Among 12 crystals of space group Cmcm, which one has a longitudinal speed of sound of 6.207 km/s, within 0.200 km/s? I find out with PBEsol calculations in the unnamed plane-wave code, one crystal at a time.

For each candidate I already have the mean atomic mass, shown in the table below.

```
candidate  mean atomic mass (u)
Ti3Ru                     61.17
Nb3Mo                     93.67
Cs2PbO3                   86.84
YBiSeO2                   81.77
SrBiBrO2                  81.70
FeCo3Ge                   61.05
NaMgF3                    20.86
TiV2C                     40.44
MgVO3                     24.65
Zr2HfAlN                  80.39
TiAl2O5                   22.73
Zr3AlN                    62.93
```

I choose the candidates using a trend from earlier results: among crystals of space group Cmcm, the longitudinal speed of sound is mostly lower where the mean atomic mass is higher.

I begin the search with Ti3Ru and obtain 6.000 km/s. Since the value is too low, I move to FeCo3Ge, whose mean atomic mass is lower at 61.05 u. The result is 6.084 km/s. That fits 6.207 km/s within the tolerance, and the search ends after two runs.